For ZrNbN2 (P4/mmm), the density is to be brought to 7.692 g/cm³ within 0.020 g/cm³ by choosing the biaxial strain in the (001) plane. Runs use PBE in CP2K 2026.2. No setting other than 0, +1.2, +2.4 and +3.6 % can be run.

Starting at +2.4 %, the value comes out at 7.425 g/cm³. So far the result is too low. It is known that stretching a crystal usually lowers its density. The search therefore moves to +1.2 %, which gives 7.566 g/cm³.

A straight line through the last two runs reaches the target at about +0.1 %. The nearest available setting, 0 %, gives 7.702 g/cm³. This is close enough, and the search ends.